### Screening bismuth-doped crystals for a given gap between filled and empty levels

Which of 10 bismuth-doped crystals has a gap between filled and empty levels of 1.188 eV, within 0.050 eV? We calculate the gap between filled and empty levels one candidate at a time with r2SCAN+rVV10 in the unnamed code. Below is the distance to the site's neighbours of each candidate, as obtained in earlier calculations.

```
candidate  crystal structure                      defect  mean distance to neighbours (Å)
PdGeS3                  C2/m  Bi-doped, cell of 30 atoms                           2.6185
CaWO4                 I4_1/a  Bi-doped, cell of 48 atoms                           2.4371
WMo3Te7S                  Cm  Bi-doped, cell of 48 atoms                           2.8624
MoO3                  P2_1/m  Bi-doped, cell of 32 atoms                           2.0425
In2O3                   R-3c  Bi-doped, cell of 40 atoms                           2.3281
Sr4SnO6                 R-3c  Bi-doped, cell of 44 atoms                           2.2424
PbO2                    Pa-3  Bi-doped, cell of 48 atoms                           2.1375
MgPbTeSe                 R3m  Bi-doped, cell of 28 atoms                           3.1203
Si                      Ia-3  Bi-doped, cell of 64 atoms                           2.6792
MoTe2               P6_3/mmc  Bi-doped, cell of 24 atoms                           3.0489
```

Earlier results for bismuth-doped crystals show that those with a larger distance to the site's neighbours mostly have a smaller gap between filled and empty levels. This guides the choice of candidates.

Starting with Bi-doped CaWO4, we obtain 0.000 eV.

This is too low, so the next candidate has a smaller distance to the site's neighbours: Bi-doped MoO3, with 2.0425 Å. It gives 1.208 eV.

This crystal falls within the tolerance and is therefore the match. The search took two runs.